### Search among crystals that contain indium for a target transverse speed of sound

Among 12 crystals that contain indium, a transverse speed of sound of 3.73 km/s, within 0.08 km/s, is sought. Each candidate is calculated in turn with PBEsol in the unnamed code.

Earlier calculations give the mean nearest-neighbour distance for each candidate, as follows.

| candidate | structure | mean nearest-neighbour distance (Å) |
|---|---|---|
| InCuAg2 | Pmm2 | 2.801 |
| In4AsP3 | Amm2 | 2.556 |
| InNi6Sn | P-6m2 | 2.522 |
| MgAlInO4 | R3m | 1.944 |
| AlGa2In3As2P4 | Cm | 2.444 |
| AlGaIn4As6 | Cm | 2.514 |
| In5SbAs4 | Imm2 | 2.651 |
| AlGaInP3 | Imm2 | 2.398 |
| CsIn | Fd-3m | 3.632 |
| In2Se2S | P1 | 2.522 |
| Ga3In5Sb8 | I-4m2 | 2.715 |
| Al2GaIn2N5 | R3m | 1.948 |

Within crystals that contain indium, earlier results show mean nearest-neighbour distance and transverse speed of sound mostly moving in opposite directions, a larger mean nearest-neighbour distance with a lower transverse speed of sound. This guides the search. The first candidate is AlGa2In3As2P4, with a transverse speed of sound of 2.83 km/s. The value lies below the target, so Al2GaIn2N5 is chosen for its smaller mean nearest-neighbour distance, 1.948 Å. It yields 3.74 km/s. The result is within the tolerance. This crystal is the one sought, found after two runs.